To find a crystal with an effective hole mass of 0.612 mₑ, within 0.090 mₑ, among 11 crystals of four elements, the candidates are calculated successively with PBE in VASP. For each candidate, the band gap has been determined in earlier calculations. These values are collected below.

| candidate | structure | band gap (eV) |
|---|---|---|
| Lu4HfSe4O4 | C2/m | 0.9 |
| Cd6TeSe4S | Cm | 0.3 |
| AlAgSeS | Cc | 1.5 |
| CsGaTeSe | Fmmm | 1.3 |
| MgZr4ZnO10 | Amm2 | 4.3 |
| ZrHfPb2O6 | Amm2 | 2.7 |
| NaNb2HO6 | R3 | 2.8 |
| NaCuHgI4 | P222 | 0.9 |
| LaGa2BiO6 | P-3m1 | 2.2 |
| MgZn3Cd2O6 | C222 | 0.5 |
| Al7Sb3As3P | P1 | 1.3 |

Earlier results for crystals of four elements show that those with a larger band gap mostly have a larger effective hole mass, and this guides the choice of candidates. The first candidate is NaNb2HO6, for which the effective hole mass comes out as 2.274 mₑ. The result lies above the target. A candidate with a smaller band gap is therefore selected, namely Lu4HfSe4O4, at 0.9 eV, and its calculation yields 0.444 mₑ. This result is too low, so a crystal with a larger band gap is taken next: CsGaTeSe, with a band gap of 1.3 eV. It gives 0.534 mₑ. With this value, the crystal meets the target of 0.612 mₑ and the search is complete after three runs.